I want the mean nearest-neighbour distance of ZnSnO3 (C2/m) to come to 1.9410 Å, within 0.0010 Å, and I search for the pressure that achieves this with rigid-ion Morse calculations in LAMMPS. For this exercise, runs are possible at 0, 1.5, 3 and 6 GPa only.

At 0 GPa, the first result is 1.9632 Å. The current result is too high. I use the fact that pressure usually brings the atoms closer together to choose the side, and run 3 GPa. The result is 1.9511 Å. Drawing a straight line through the last two results, I expect the target near 5.5 GPa. I run the closest available setting, 6 GPa, and get 1.9405 Å. This is within the tolerance of the target, so I stop here after three runs.

For reference, I collect every run from the steps above in the following table, in the order in which they were made.

| pressure (GPa) | mean nearest-neighbour distance (Å) |
|---|---|
| 0 | 1.9632 |
| 3 | 1.9511 |
| 6 | 1.9405 |